**A crystal with a chosen elastic constant C33 among crystals of three elements**

The question is which of 10 crystals of three elements has an elastic constant C33 of 150.18 GPa, to within 10.00 GPa. We answer it with SevenNet-l3i5 calculations in SevenNet, one candidate at a time.

The table below lists the volume per atom of each candidate from earlier calculations.

| candidate | volume per atom (Å³) |
|---|---|
| Zr4HfO10 (R-3m) | 11.283 |
| Sc2AlBi3 (P-6m2) | 28.030 |
| Al4AsP3 (R3m) | 21.398 |
| AlMoN2 (P3m1) | 11.540 |
| TiMoC (P3m1) | 12.693 |
| Ti2PtRh (P4/mmm) | 15.620 |
| LaIrGe (I4_1md) | 23.156 |
| YInN2 (I4_1/amd) | 14.013 |
| TiMoN2 (P6_3/mmc) | 10.054 |
| AlNi5As (P4/mmm) | 12.310 |

The choice follows a trend from earlier results for crystals of three elements: those with a larger volume per atom mostly show a lower elastic constant C33.

A first calculation for Zr4HfO10 gives 318.77 GPa. The value exceeds the target, and we choose Ti2PtRh, whose volume per atom is larger at 15.620 Å³. It gives 271.97 GPa. A linear estimate from the last two points suggests a volume per atom near 26.906 Å³. The closest remaining candidate is Sc2AlBi3, at 28.030 Å³, giving 59.04 GPa. The last two results place the target at a volume per atom of about 22.718 Å³ on a straight line. Nearest among the remaining crystals is LaIrGe (23.156 Å³), which gave 158.61 GPa. This crystal therefore matches the target of 150.18 GPa, and the search stops after four runs.